Search among crystals that contain cobalt for a target density

Target: a density of 10.7 g/cm³, within 0.3 g/cm³. Candidates: 15 crystals that contain cobalt. Method: PBEsol in VASP, one candidate per run.

Known values of the mean atomic mass for all candidates are given in the following table.

| candidate | mean atomic mass (u) |
|---|---|
| CoCuSi2As2 (R3m) | 54.7 |
| CoPt3Si2Ge2 (P4mm) | 105.7 |
| Co3Ni7PdPt (Pmmm) | 74.1 |
| TiCo4W (R-3m) | 77.9 |
| MnCo (Pmmn) | 56.9 |
| Co2CuPtO4 (P2/c) | 55.1 |
| TiAl2CoNi2 (Amm2) | 46.4 |
| CoPtMo2 (P3m1) | 111.5 |
| CoIrSi2 (Pmn2_1) | 76.8 |
| Co8Sb3As (P4mm) | 76.0 |
| FeCoNi2 (I-4m2) | 58.0 |
| SrYCo4C4 (F222) | 46.0 |
| Co5RuW2 (Amm2) | 95.4 |
| FeCo3 (C2/c) | 58.2 |
| CoAg3 (Pmm2) | 95.6 |

In earlier results for crystals that contain cobalt, mean atomic mass and density mostly increase together. Candidates are chosen accordingly. The search starts with CoPt3Si2Ge2, which gives 12.3 g/cm³. The result exceeds the target. The next candidate has a lower mean atomic mass: Co5RuW2 (95.4 u), which gives 13.6 g/cm³. The result for Co5RuW2 does not follow the trend in mean atomic mass. The search is continued with this in mind. Since the value is above the target, Co3Ni7PdPt is chosen next for its lower mean atomic mass of 74.1 u. It yields 10.9 g/cm³. This crystal is the one sought, and the search ends.